From 14 crystals that contain magnesium, a crystal with a shear modulus of 51 GPa, within 3 GPa, was sought. Each candidate was calculated individually with SevenNet-0+D3(BJ) in SevenNet.

The formation energy of each candidate, known from earlier calculations, is listed below.

```
candidate     structure  formation energy (eV/atom)
K2BaMgP2O8        P-3m1                      -2.710
MgAlInO4           Imma                      -2.468
Mg4ZnCdO6          P2/m                      -2.291
MgCd2HgTe4           Pm                      -0.406
Mg2ZrSiO6            R3                      -2.945
Mg4Hf2SiSnN8         P1                      -1.165
Mg2TiSiO6            R3                      -2.921
MgZnIn4O8         F-43m                      -1.794
MgZnCd4O6            C2                      -1.382
MgPbO2             P4mm                      -1.695
MgNb2O6        P2_12_12                      -2.663
MgZnSn2O6            R3                      -1.937
MgZn2Cd3O6           C2                      -1.446
Mg4TeSe3           P3m1                      -1.116
```

Candidates were selected using the trend found earlier for crystals that contain magnesium: a higher formation energy mostly came with a lower shear modulus. For MgAlInO4, the first crystal calculated, the result was 66 GPa. As the last result was too high, the search moved to a higher formation energy and took MgZnSn2O6 (-1.937 eV/atom), giving 56 GPa. A linear estimate from the two most recent results put the target near a formation energy of -1.671 eV/atom. The closest remaining candidate was MgPbO2, with -1.695 eV/atom, which yielded 17 GPa. Fitting a straight line to the last two points gave a formation energy of roughly -1.906 eV/atom for the target. The candidate nearest to this, MgZnIn4O8 (-1.794 eV/atom), gave 48 GPa. With this result, the crystal that was looked for had been found.